Search among crystals of four elements for a specified transverse speed of sound

For a set of 10 crystals of four elements, a candidate with a transverse speed of sound of 2.405 km/s, within 0.100 km/s, was sought. The calculations were performed with MACE and MACE-MPA-0, one candidate at a time. The table below summarizes the mean atomic mass of the candidates, which was known prior to the search.

\begin{tabular}{lrr}
\hline
candidate & structure & mean atomic mass (u) \\
\hline
Al2In6Sb5As3 & C2 & 98.5 \\
AlB2PN2 & I-4m2 & 17.9 \\
Zr2HfNb2N5 & R3m & 61.7 \\
NaLiTa2O6 & Cmmm & 48.8 \\
InBiSbAs & R3m & 130.1 \\
AlGa2InSb4 & R3m & 96.0 \\
Na7LiB4O10 & P1 & 16.9 \\
Mg4SiGeO8 & F-43m & 23.3 \\
ScAlGa2N4 & P2/m & 33.4 \\
Ti3Al2Mo3C4 & P3m1 & 44.5 \\
\hline
\end{tabular}

Candidates were selected with the help of earlier results for crystals of four elements, which show that a higher mean atomic mass mostly coincides with a lower transverse speed of sound.

The calculation for Mg4SiGeO8, chosen as the first candidate, yielded 5.148 km/s. The value being above the target, the next candidate was Al2In6Sb5As3, which has a higher mean atomic mass (98.5 u). It gave 1.944 km/s. Fitting a straight line to the last two results pointed to a mean atomic mass of about 87.7 u. Next was AlGa2InSb4, with 96.0 u, the nearest available. Result: 2.120 km/s. Since the value fell short of the target, NaLiTa2O6, with a lower mean atomic mass of 48.8 u, was calculated next, yielding 3.919 km/s. As the value was too high, Zr2HfNb2N5 was taken next because of its higher mean atomic mass of 61.7 u. A value of 3.478 km/s was obtained. The search was ended without a match after five runs. From the results obtained and the rule used to guide the search, the wanted crystal would be expected to have a mean atomic mass between 61.7 u and 96.0 u, but none of the untried candidates falls within this interval. The closest value was found for AlGa2InSb4, at 2.120 km/s.